The task is to find the biaxial strain in the (11-20) plane that brings the in-plane stress of Al2GaSb2As (P3m1) to -2.53 GPa. A deviation of up to 0.20 GPa is accepted. We use PET-MAD-S 1.6 in UPET 0.3.1. We can compute results at -2, -1, +1 and +2 %, and at no other setting.

The first run, at +1 %, gives 1.12 GPa.

A value that is too high calls for a change of setting. Since more stretching needs more tensile stress, the change went toward -2 %. This gave -2.45 GPa. This is within the tolerance, and the search ends.